For Cd2TeSe (P3m1), the share of Se replaced by S is changed until the lattice parameter a is 4.380 Å, within 0.005 Å. All runs are done with PBEsol in VASP. Only the values 0, 25, 50, 75 and 100 % can be sampled in the calculations.

The starting point is 25 %. It gives 4.425 Å. The value is too high. With one run, the direction is not yet known. A second run at 50 % gives 4.402 Å. A straight line through the last two runs reaches the target at about 74 %. The nearest available setting is 75 %, which gives 4.377 Å. The result is within the tolerance, so the search stops. In total we made three runs.